# Finding the thickness of a hydrogen-capped film with (10-10) faces for a target electron affinity in Si3Sn (P-3m1)

This search concerns Si3Sn (P-3m1) and its electron affinity. The target is 3.981 eV, with a tolerance of 0.020 eV. The setting to vary is the thickness of a hydrogen-capped film with (10-10) faces, and the runs use PBE in GPAW 26.7.0. Runs can be carried out at 3.5, 7, 10.5 and 14 Å and at no other settings.

At 10.5 Å, the first run gives 3.946 eV. The first value lies below the target. One run cannot tell which way to move. A second run at 7 Å gives 3.831 eV.

The last step went in the wrong direction. A run on the other side, at 14 Å, gives 3.988 eV. That meets the target of 3.981 eV. No further runs are needed.